**Pressure and the lattice parameter c of SiC (P3m1)**

This section determines the pressure at which SiC (P3m1) has a lattice parameter c of 35.167 Å, within 0.030 Å, using PBEsol in Quantum ESPRESSO 7.5. At present, runs can be set up at 0, 2.5, 5 and 7.5 GPa only.

Starting at 0 GPa, the calculation yields 35.237 Å.

So far the value is too high. Since pressure usually shortens the lattice parameters, the next setting lies on the side that corrects this, and 2.5 GPa gives 35.107 Å.

Here no available setting meets the tolerance. The target of 35.167 Å falls between the results for the adjacent settings 0 GPa and 2.5 GPa. The closest result is 35.107 Å, from 2.5 GPa. On a straight line between the two, the target would lie at about 1.3 GPa.